Using r2SCAN in VASP, we determine at which biaxial strain in the (001) plane the density of states near the Fermi level of Ti7NiSi8 (Pm) comes to 0.50 states/eV per atom, within 0.01 states/eV per atom. Calculations are available only at the following settings: -2.4, -1.2, 0, +1.2 and +2.4 %.

A first calculation at +2.4 % yields 0.59 states/eV per atom. The search began at one boundary of the settings, where the value proved too high. Moving to the only side left, it tries 0 % and finds 0.54 states/eV per atom. Drawing a straight line through the last two points gives about -1.9 % for the target. The nearest setting we can use is -2.4 %. It gives 0.50 states/eV per atom. This meets the target within the tolerance, and the search stops after three runs.